Out of 12 crystals of space group Cm we seek one whose formation energy is -0.339 eV/atom to within 0.080 eV/atom, computing the formation energy for one candidate at a time with PBEsol in Quantum ESPRESSO 7.5. For each candidate, the table lists the mean nearest-neighbour distance obtained in earlier calculations.

```
candidate   mean nearest-neighbour distance (Å)
Mg2Zn3CdO6                               1.9791
Mg4TeS3                                  2.4880
CdZnS2                                   2.3702
Zn3CdO4                                  1.9918
Cs2IBrO6                                 2.0398
Zr3HfTiN5                                2.2055
Zr2SnPb3O9                               2.1081
Si3GeC4                                  1.8929
Au3Sn2Sb2                                2.8382
MgZnO2                                   1.9667
Cd2TeSe                                  2.6879
GeSnTe2                                  2.9055
```

Earlier results for crystals of space group Cm show that those with a larger mean nearest-neighbour distance mostly have a higher formation energy. This guides the choice of the next candidate.

1. Mg2Zn3CdO6 is calculated first, and its formation energy is -1.764 eV/atom.
2. Because the last result falls short of the target, Cd2TeSe is taken next for its larger mean nearest-neighbour distance of 2.6879 Å. Its result is -0.446 eV/atom.
3. A linear estimate from the last two results places the target near a mean nearest-neighbour distance of 2.7454 Å. The closest remaining candidate is Au3Sn2Sb2, with 2.8382 Å, which yields -0.065 eV/atom.

The search is concluded at this step. Given the rule that guided it and the values obtained, the mean nearest-neighbour distance sought lies between 2.6879 Å and 2.8382 Å. Among the candidates that have not been tried, there is none in this range. For comparison, the closest result was that of Cd2TeSe, at -0.446 eV/atom, after three runs in total.